## Strain along [001] under uniaxial stress required for a target transverse strain in Ti2PdPtSi2 (Pmn2_1)

For Ti2PdPtSi2 (Pmn2_1), the strain along [001] under uniaxial stress is varied until the transverse strain is within 0.070 % of 0.803 %. The runs use r2SCAN in VASP. Only the following settings can be computed: -2.4, -1.2, +1.2 and +2.4 %.

The first run, at -1.2 %, gives 0.368 %.

The value so far is too low. Since a crystal that is stretched in one direction usually shrinks across it, the next setting is -2.4 %, which gives 0.764 %.

This meets the target: at -2.4 %, the result is 0.764 %, after two runs in total.